The question is this. At which biaxial strain in the (001) plane does the mean nearest-neighbour distance of Be2GeSnAs4 (I-4) reach 2.3169 Å, within 0.0010 Å? We answer it with calculations using PBEsol in VASP 6.6.1. The choice is restricted. Runs are possible at -1, 0, +1 and +2 %, and not at values in between.

Our first run is at −1 %. It yields 2.3077 Å. Here the result is too low. Since stretching a crystal usually moves its atoms apart, we can tell where to look rather than guess. The next run uses +1 %, and it yields 2.3253 Å.

Following the straight line through the last two runs leads to about 0.0 %. So the next run is at 0 %, which yields 2.3165 Å. This is within the tolerance of the target, so the search ends after three runs.

Here are all the runs from this text, set out in order. The first row is the first run made.

```
strain (%)  mean nearest-neighbour distance (Å)
−1                                       2.3077
1                                        2.3253
0                                        2.3165
```